Using PET-OMAD-S in UPET 0.3.1, we calculate the surface energy of 14 films that contain strontium one at a time until one reaches 0.734 J/m², within 0.040 J/m².

Earlier calculations give the mean nearest-neighbour distance of each candidate, as listed in the following table.

\begin{tabular}{lrrr}
\hline
candidate & crystal structure & film & mean nearest-neighbour distance (Å) \\
\hline
SrSnP(100) & P4/nmm & 8.6 Å & 2.6197 \\
SrPt2Si(11-20) & P6\_222 & 7.2 Å & 2.4821 \\
BaSrO2(110) & P4/mmm & 10.9 Å & 2.5151 \\
Sr2ZrHfN4(010) & C2/m & 6.7 Å & 2.1671 \\
BaSrCa8(110) & P4/m & 12.4 Å & 3.8254 \\
SrMg2As2(10-11) & P-3m1 & 16.9 Å & 2.7461 \\
SrPd2As2(100) & P4/nmm & 6.6 Å & 2.6210 \\
SrMgSe2(110) & P4/mmm & 14.8 Å & 2.8166 \\
SrCuP(11-20) & P6\_3/mmc & 6.2 Å & 2.4952 \\
SrMgCuSb2(11-20) & P3m1 & 4.4 Å & 2.7017 \\
SrCu2Sb2(100) & P4/nmm & 11.3 Å & 2.7076 \\
SrAl2Si2(10-11) & P-3m1 & 6.5 Å & 2.5744 \\
SrPtAs(11-20) & P6\_3/mmc & 4.2 Å & 2.6101 \\
SrB2C2(100) & I4/mcm & 10.8 Å & 1.7382 \\
\hline
\end{tabular}

Earlier results give a useful pointer here: among films that contain strontium, those with a larger mean nearest-neighbour distance tend, in most cases, to have a lower surface energy. The search starts with SrCu2Sb2(100), whose surface energy is found to be 0.624 J/m². Being below the target, this result leads us to SrSnP(100), which has a smaller mean nearest-neighbour distance of 2.6197 Å. The calculation returns 0.702 J/m². The search thus ends with this crystal, which matches the target of 0.734 J/m² within the tolerance. In total it took two runs.